This search covers 10 crystals of space group Fd-3m that contain carbon. It looks for a formation energy of -0.830 eV/atom, within 0.060 eV/atom. Each run is a PBEsol calculation in GPAW for a single candidate. For each candidate, the mean atomic mass is already known. It is given below.

<table>
<tr><th>candidate</th><th>mean atomic mass (u)</th></tr>
<tr><td>ZrTaC2</td><td>74.0</td></tr>
<tr><td>Nb2C</td><td>65.9</td></tr>
<tr><td>Mo2C</td><td>68.0</td></tr>
<tr><td>TiTaC2</td><td>63.2</td></tr>
<tr><td>Ti2C</td><td>35.9</td></tr>
<tr><td>TaNbC2</td><td>74.5</td></tr>
<tr><td>Si2C</td><td>22.7</td></tr>
<tr><td>V2C</td><td>38.0</td></tr>
<tr><td>Fe3C4</td><td>30.8</td></tr>
<tr><td>ZrHfC2</td><td>73.4</td></tr>
</table>

Earlier results for crystals of space group Fd-3m that contain carbon show a trend. Those with a higher mean atomic mass mostly have a lower formation energy. This guides the choice of candidates.

The search starts with V2C. The calculated formation energy is -0.400 eV/atom. The last result is too high. A crystal with a higher mean atomic mass is next. This is TiTaC2, with a mean atomic mass of 63.2 u. It gives -0.842 eV/atom. This crystal matches the target of -0.830 eV/atom. The search is complete after two runs.